Using GPAW 26.7.0 with PBE+D3(BJ), runs for Sb2Te3 (C2/m) at different values of pressure are made until the density comes within 0.020 g/cm³ of 6.984 g/cm³. Runs can be done at 0, 0.5, 1, 1.5 and 2 GPa only.

Starting point 0 GPa yields 6.791 g/cm³. Because pressure raises the density, a value that is too low means stepping toward 1 GPa. Result: 6.989 g/cm³.

That is within tolerance, so the search stops here. Between the runs, interpolation places the exact target of 6.984 g/cm³ at about 0.975 GPa.